Problem: 13 crystals that contain gallium are candidates for a minimum direct gap of 1.166 eV, within 0.080 eV. We calculate them one by one with r2SCAN+rVV10 in VASP 6.6.1. All crystal structures had first been relaxed with PBEsol.

The candidates, with their known mean atomic mass:

| candidate | structure | mean atomic mass (u) |
|---|---|---|
| ZnGa4CdO8 | F-43m | 41.76 |
| GaAlSb2 | I-42d | 85.06 |
| GaAlP2 | R3m | 39.66 |
| GaIn3O6 | R3 | 51.02 |
| GaAlN2 | R3m | 31.18 |
| Y2ScGaN4 | R3m | 43.56 |
| GaN | rock salt | 41.87 |
| GaAlN2 | P3m1 | 31.18 |
| AlGa2P3 | P3m1 | 43.23 |
| Sc2AlGaO6 | R3 | 28.26 |
| Ga5As2P3 | Cm | 59.14 |
| GaInN2 | R-3m | 53.14 |
| AlGaCu2S4 | I-4 | 44.00 |

For crystals that contain gallium, earlier results show that those with a higher mean atomic mass mostly have a smaller minimum direct gap, so the choice follows mean atomic mass.

Calculating GaIn3O6 first yields a minimum direct gap of 2.132 eV. Too high, so the next pick has a higher mean atomic mass: GaInN2, 53.14 u, giving 1.175 eV. Its value matches 1.166 eV within the tolerance, so this is the crystal looked for.